The question is at which pressure the density of Mg3Cu2Cl2O4 (I4/mmm) reaches 4.307 g/cm³, within 0.040 g/cm³. I answer it with r2SCAN calculations in VASP. Keep in mind that the setup allows 0, 3, 6 and 12 GPa and nothing else.

My first run is at 3 GPa. It gives 4.189 g/cm³. At this point the result is too low, and pressure raises the density. That points to 12 GPa, and the run there gives 4.508 g/cm³.

A straight line through the last two results points to about 6.3 GPa. I run 6 GPa, the closest setting available, and it gives 4.320 g/cm³. It falls within the tolerance, which ends the search after three runs.